At which share of S replaced by Se does the mean nearest-neighbour distance of Zn2Cd2HgS5 (Cm) reach 2.438 Å, within 0.004 Å? This is determined by calculations with Stillinger-Weber in LAMMPS. No settings other than 0, 20, 60 and 80 % were considered in the calculations.

The first run, at 0 %, gives 2.417 Å.
The extreme setting used first gave too low a value. Consequently, only the settings on one side were left to be tried, and the run with 60 % followed, yielding 2.473 Å.
By a linear estimate from the last two runs, the target lies at about 23 %. The run is made at the nearest available setting, 20 %, and gives 2.436 Å.
The search ends at 20 %, where 2.436 Å meets the target. Three runs were needed.